At what biaxial strain in its plane does the band gap of ZrHfSe6 (single layer) come to 0.158 eV, within 0.020 eV? Calculations with PBE in GPAW answer this. All calculations start from crystal structures relaxed with PBEsol. The available settings are limited to 0, +1, +2 and +3 %.

The first calculation is done at +2 %. It comes out at 0.478 eV.

That is too high, and a single run doesn't tell us which way to go, so a second run is made at 0 %. It gives 0.155 eV. This lies within the tolerance around the target of 0.158 eV, and the search stops after two runs.